At what biaxial strain in the (001) plane does the density of GeSnN2 (Ima2) come to 6.55 g/cm³, within 0.01 g/cm³? Calculations with PBEsol in GPAW answer this. Values exist only at 0, +0.5, +1 and +1.5 %, with no intermediate settings.

Initially, at +1 %, the value is 6.49 g/cm³.
The result is too low, and because stretching a crystal usually lowers its density, the correction points toward +0.5 %. The run there gives 6.54 g/cm³.
This is within the tolerance of the target, and the search ends.